Among 14 films with (11-20) faces, a crystal with an electron affinity within 0.1 eV of 1.0 eV is sought. Each candidate is calculated in turn with PBE, using GPAW. Before these calculations, all structures had been relaxed with PBEsol.

The following table gives each candidate with its band gap, taken from earlier calculations.

```
candidate         crystal structure    film  band gap (eV)
BeCdSeS(11-20)                  R3m   3.9 Å           2.82
Al2PN(11-20)                   P3m1   3.5 Å           2.65
ZnHgS2(11-20)                  P3m1   5.9 Å           1.88
AlGaSbAs(11-20)                P3m1   8.3 Å           1.03
CaSb2O6(11-20)                P-31m  10.5 Å           1.76
Ag2IBr(11-20)                   R3m   8.9 Å           1.76
GaP(11-20)                 wurtzite   5.7 Å           1.13
MgZnS2(11-20)                   R3m   5.8 Å           2.84
GeTe(11-20)                     R3m   8.3 Å           0.66
Al2GaAs2P(11-20)               P3m1   5.9 Å           0.33
MgZnO2(11-20)                  P3m1   9.8 Å           2.13
HgS(11-20)                 wurtzite   8.3 Å           1.01
KNaF2(11-20)                   R-3m   8.7 Å           4.76
AlGaSbP(11-20)                  R3m   4.1 Å           1.68
```

Since earlier results for films with (11-20) faces mostly pair a larger band gap with a smaller electron affinity, the candidates are chosen accordingly.

For the first candidate, BeCdSeS(11-20), the electron affinity comes out as 3.4 eV. The value is too high, so we turn to KNaF2(11-20), whose band gap is larger at 4.76 eV. Its result is 1.0 eV. This result lies within the tolerance, so this crystal is the one looked for.